Target: a Young's modulus of 82 GPa (within 10 GPa) among 13 crystals of space group Immm. Candidates are calculated one at a time with r2SCAN using the unnamed code. Earlier calculations give the mean nearest-neighbour distance of each candidate, listed below.

\begin{tabular}{lr}
\hline
candidate & mean nearest-neighbour distance (Å) \\
\hline
Lu2Se3 & 2.789 \\
Sc3Al2N5 & 2.109 \\
Sc4GaN5 & 2.202 \\
Al2Se3 & 2.512 \\
SiGeSn2O8 & 1.857 \\
Lu2YN3 & 2.374 \\
ZrTiGe2O8 & 1.924 \\
Ti2GeSnO8 & 1.926 \\
AlIn2N3 & 2.166 \\
Hf2GeSnO8 & 1.969 \\
Y2AlN3 & 2.231 \\
Ni2Mo & 2.524 \\
ZrHf2Si4SnO16 & 1.840 \\
\hline
\end{tabular}

Within crystals of space group Immm, earlier data link a larger mean nearest-neighbour distance with a lower Young's modulus in most cases. This guides the choice, and the rule is not applied beyond crystals of space group Immm. The first candidate is Sc3Al2N5, with a Young's modulus of 398 GPa. The next candidate, Lu2Se3, has a larger mean nearest-neighbour distance of 2.789 Å and gives 78 GPa. This crystal is the one sought, and the search ends after two runs.